Among 9 crystals of space group Imm2, one with a density of 5.7 g/cm³ within 0.2 g/cm³ is sought. Candidates are calculated one after the other with PBE+D3 using CP2K. For all candidates, the mean atomic mass is known in advance and is given below.

| candidate | mean atomic mass (u) |
|---|---|
| In2AuSb3 | 131.98 |
| Ga3AsP2 | 57.67 |
| AlB3N4 | 14.43 |
| Ge9Sn | 77.24 |
| Cd3Te2Se | 111.90 |
| Al3AsP2 | 36.30 |
| In2B3As5 | 63.67 |
| In3AsP2 | 80.22 |
| ZnHg2Te3 | 141.56 |

In selecting candidates, use is made of the observation, based on earlier results for crystals of space group Imm2, that a higher mean atomic mass is mostly associated with a higher density. For Ga3AsP2, the first crystal considered, the density comes out as 4.5 g/cm³. This value is too low, so a crystal with a higher mean atomic mass is considered next: In3AsP2, whose mean atomic mass is 80.22 u. It gives 4.9 g/cm³. The straight line defined by the last two results reaches the target at a mean atomic mass of approximately 125.32 u. The next calculation is therefore made for In2AuSb3, whose mean atomic mass of 131.98 u is closest, and gives 6.6 g/cm³. A straight line through the last two results places the target at a mean atomic mass of about 104.58 u. Of the remaining candidates, Cd3Te2Se comes nearest, with 111.90 u, and it gives 5.6 g/cm³. The deviation from the target lies within the tolerance. This crystal is accordingly the one sought, found after four runs.